The goal is a density of 7.378 g/cm³, within 0.300 g/cm³. The candidates are 10 crystals of space group Pmmm. We compute them one by one using MACE-MPA-0 in MACE. Each candidate comes with a known mean atomic mass. The table shows these values.

```
candidate,mean atomic mass (u)
CoNi3Si8,38.31
Al7Pt,47.99
MoTe3O12,41.92
MgTa2Au,145.79
ScAlIn2N4,44.70
NiCu8Pt3,96.03
HfIr2WO8,72.90
AlCuAgPt,98.37
FeCu2Mo,69.72
Mg2ZnO3,27.00
```

Among crystals of space group Pmmm, earlier results link the two properties. A higher mean atomic mass mostly comes with a higher density. That guides the next choice.

We start with MoTe3O12. The result is 4.949 g/cm³.

The result is too low, so the next mean atomic mass should be higher. HfIr2WO8 has 72.90 u. It gives 10.228 g/cm³.

The last two results define a straight line. That line reaches the target near a mean atomic mass of 56.17 u. So we take Al7Pt, at 47.99 u, and get 5.020 g/cm³.

A linear estimate from the last two points says the mean atomic mass should be about 59.27 u. The closest remaining candidate is FeCu2Mo, with 69.72 u. Its result is 8.950 g/cm³.

Look at the window first. By our rule and the results, the mean atomic mass we want sits between 47.99 u and 69.72 u. Now look at what is left to try. Nothing untried lands between those two values. The nearest result came from FeCu2Mo, with 8.950 g/cm³.